Solving for pressure: the mean nearest-neighbour distance of Li3Ag3AsP (P3m1)

For Li3Ag3AsP (P3m1), we search for the pressure at which the mean nearest-neighbour distance equals 2.5153 Å within 0.0100 Å. All runs use MACE-MPA-0 in MACE 0.3.16. Only 0, 5, 10 and 20 GPa are available as settings for the runs.

The search begins at 10 GPa, which gives 2.4477 Å.
We know that pressure usually brings the atoms closer together. With the current value too low, this points to 5 GPa, which yields 2.5173 Å.
The result meets the target 2.5153 Å within the tolerance, and we stop here after two runs.
Interpolation between the runs puts exactly 2.5153 Å at about 5.14 GPa.